Which share of Zn replaced by Cd gives ZnS (zinc blende) a band gap of 1.22 eV, to within 0.05 eV? Runs with PBEsol in VASP settle the question. Only the settings 0, 25, 50, 75 and 100 % are available for runs.

Run one uses 0 % and returns 2.09 eV. The first value is too high, and the setting behind it already lies at the edge of the range. The remaining candidates all lie on one side, and 50 % comes next. It yields 1.37 eV. Still short of the target, you push on to 75 %. The result is 1.20 eV. That meets the target within the tolerance. The search ends here, after three runs.